### Finding a crystal with a chosen maximum zone-centre phonon frequency without LO shift among crystals of two elements

We search 13 crystals of two elements for a maximum zone-centre phonon frequency without LO shift of 345.8 cm⁻¹. The tolerance is 7.0 cm⁻¹. Candidates are calculated one at a time with HSE06 in the unnamed code. The following table lists the mean nearest-neighbour distance of the candidates. All values come from earlier calculations.

| candidate | structure | mean nearest-neighbour distance (Å) |
|---|---|---|
| V5Mo3 | P4/mmm | 2.61 |
| In2Cu | I4/mcm | 2.78 |
| PdPt3 | I4/mmm | 2.75 |
| Ga3Cu2 | P-3m1 | 2.50 |
| PbTe | rock salt | 3.26 |
| FeSb | P6/mmm | 2.75 |
| Au3Pd | I4/mmm | 2.87 |
| Nb2Mo3 | I4/mmm | 2.73 |
| SiC | R3m | 1.88 |
| Al3Cu2 | P-3m1 | 2.47 |
| In3Cu2 | P-3m1 | 2.74 |
| HfSe | WC type | 2.71 |
| Al3Rh2 | P-3m1 | 2.50 |

Among crystals of two elements, a larger mean nearest-neighbour distance mostly goes with a lower maximum zone-centre phonon frequency without LO shift. Earlier results show this. It guides which candidate to try next. The search begins with In2Cu, which gives 169.2 cm⁻¹. The result is too low. Al3Rh2 has a smaller mean nearest-neighbour distance, namely 2.50 Å. It comes out at 348.2 cm⁻¹. This is the crystal we wanted. No further candidates are needed.